Problem: at which pressure does the band gap of BN (P6_3/mmc) reach 5.2 eV, within 0.1 eV? Calculations with PBE0 in Quantum ESPRESSO answer this. The crystal structures were relaxed beforehand with another method, rev-vdW-DF2. Results can be obtained for 0, 1.5, 3 and 6 GPa, and for no other settings.

The first run, at 0 GPa, gives 5.6 eV. Result of the first run: too high, at an extreme setting. That leaves the settings on one side only. Next: 1.5 GPa, which gives 5.4 eV.

By a linear estimate from the last two runs, the target lies near 3.0 GPa. The closest setting available, 3 GPa, gives 5.2 eV. Since this lies within the tolerance of the target value, no further runs are needed.